We want to find the biaxial strain in the (001) plane at which the volume per atom of HfTeF2 (P4/mmm) comes to 23.9 Å³, to within 0.1 Å³, using PET-MAD-S 1.6 calculations in UPET 0.3.1. We can run the calculation at -2, -1, 0, +1 and +2 %, but not at settings between these values.

A first run at -1 % yields 23.5 Å³. Our current value was too low. Physics helps here: stretching a crystal usually gives it more volume. That fixes the side of the next setting, +1 %, and the run there gave 24.5 Å³. The last two runs define a straight line that crosses the target at about -0.2 %. At 0 %, the closest setting we can use, the result is 24.0 Å³. This result is inside the tolerance, so the search is complete.